At what biaxial strain in the (0001) plane does the strain normal to the plane of GaIn3Se3S (P3m1) reach -0.32 %, within 0.06 %? This is determined by calculations with PBE+D3(BJ) in CP2K. Only the settings -1, -0.5, +0.5 and +1 % are available for runs.

The first run, at -0.5 %, gives 0.29 %.

The value obtained is too high. Physically, a crystal that is stretched in a plane usually gets thinner across it. The search accordingly proceeds to +1 %, with a result of -0.62 %.

Drawing a straight line through the last two results places the target at about +0.51 %. The run is made at +0.5 %, the nearest setting, and gives -0.31 %.

With -0.31 % at +0.5 %, the target of -0.32 % is met after three runs.